Which of 9 crystals that contain palladium had a density of 13.7 g/cm³, within 0.2 g/cm³? To find out, we calculated the density of one candidate at a time, using PBE in VASP 6.6.1.

To guide the search, we used the mean atomic mass, which was already known for all candidates. The table below gives it.

```
candidate	mean atomic mass (u)
Mn2PdPt (P4mm)	102.84
ZnPd (CsCl type)	85.90
CoPd3Si2Ge2 (Pm)	72.45
Pd2PtRuSi8 (Pmm2)	61.14
Pd6SiGeSn (P-6)	95.33
Cu3Pd3Sn2 (R3m)	93.41
Fe3Pd (Cmmm)	68.49
Pd2Pt (I4/mmm)	135.97
Co3Pd2Pt2 (I4/mmm)	111.40
```

We used a trend seen in earlier results for crystals that contain palladium: those with a higher mean atomic mass mostly had a higher density. This guided which candidate we picked. The search started with Pd6SiGeSn. The calculation gave 10.0 g/cm³. The result was below the target. We therefore picked Co3Pd2Pt2, with a higher mean atomic mass of 111.40 u, and got 13.6 g/cm³. The value lay within the tolerance, so this crystal was the one, and the search was complete after two runs.